Using UPET with PET-OMAD-S, we search for the share of K replaced by Ag at which K (fcc) reaches a volume per atom of 32.8 Å³, within 3.0 Å³. Calculations are available only at the following settings: 0, 25, 50, 75 and 100 %.

Our starting point is 75 %, which gives 20.9 Å³. This lies below the target. To learn which way the value moves, we add a run at 25 %, and it gives 44.5 Å³. A linear estimate from the last two runs puts the target at about 50 %. The nearest setting we can use is 50 %, and it gives 31.7 Å³. The search therefore ends after three runs, since the result is within the tolerance.